For 12 crystals of space group I-4m2 that contain arsenic, r2SCAN calculations in VASP 6.6.1 determine the effective electron mass one crystal at a time until one matches 0.11 mₑ within 0.01 mₑ. From earlier calculations, the minimum direct gap of every candidate is known:

| candidate | minimum direct gap (eV) |
|---|---|
| Al2GaAs2P | 1.819 |
| GaB2SbAs2 | 0.383 |
| AlIn2SbAs2 | 0.451 |
| In5AsP4 | 0.815 |
| RbMg2AsSe | 1.096 |
| AlIn4As5 | 0.481 |
| AlGa2As2N | 0.366 |
| Al2BAsP2 | 1.131 |
| Al2GaBiAs2 | 0.705 |
| In3As2P | 0.372 |
| Al4GaAs3N2 | 1.408 |
| AlIn2As3 | 0.785 |

Among crystals of space group I-4m2 that contain arsenic, a larger minimum direct gap mostly goes with a larger effective electron mass, according to earlier results. The search uses this to pick candidates.

For Al2GaBiAs2, the first candidate, the calculation yields 0.05 mₑ. That is too low, so the next candidate has a larger minimum direct gap: In5AsP4, at 0.815 eV. It gives 0.06 mₑ. The last two results, joined by a straight line, point to a minimum direct gap of about 1.365 eV. Of the candidates left, Al4GaAs3N2 lies closest with 1.408 eV. It gives 0.21 mₑ. A linear estimate through the last two results gives a minimum direct gap of about 1.013 eV for the target. RbMg2AsSe, at 1.096 eV, comes closest among those left and yields 0.18 mₑ. The search ends without a match. The results so far and the rule that guides the search indicate that the wanted crystal should have a minimum direct gap between 0.815 eV and 1.096 eV, but no untried candidate falls in that range. The closest result is that of In5AsP4, at 0.06 mₑ.